Problem: which of 8 crystals of space group R-3 has a minimum direct gap of 1.519 eV, to within 0.200 eV? We calculate the minimum direct gap with TASK in VASP 6.6.1, one candidate at a time. The crystal structures had been relaxed with HSE06 before these calculations.

Below is the mean atomic mass of each candidate, known before the search starts.

```
candidate  mean atomic mass (u)
MgNiO3                    26.20
KTaO3                     53.61
MgGeSe3                   66.77
Te                       127.60
MgGeS3                    38.62
Ba2LaTaO6                 69.05
MgGeO3                    28.99
MgSiO3                    20.08
```

For crystals of space group R-3, earlier results suggest a simple rule: a higher mean atomic mass usually means a smaller minimum direct gap. We let this rule steer the search.

1. Starting with Ba2LaTaO6, we find a minimum direct gap of 5.068 eV.
2. The value exceeds the target, so Te, with a higher mean atomic mass of 127.60 u, comes next and gives 1.541 eV.

So this is the crystal we were looking for.